This brief looks for the share of Ti replaced by Sn at which TiO2 (I4_1/amd) has a lattice parameter a of 3.9082 Å, to within 0.0100 Å. The calculations use HSE06 and are run with the unnamed code. For reference, the available settings are 0, 25, 50, 75 and 100 %, and no others.

Starting at 25 %, the calculation gives 3.7982 Å. Since the result is too low and the direction is not yet known, the next run is at 0 %. It yields 3.7601 Å. A straight line through the last two runs reaches the target at about 97 %. The nearest available setting is 100 %, which gives 3.9881 Å. From the last two runs, a linear estimate gives roughly 65 %. The next run is at 75 %, the nearest available setting, with a result of 3.9131 Å. The result meets the target within the tolerance, which ends the search after four runs.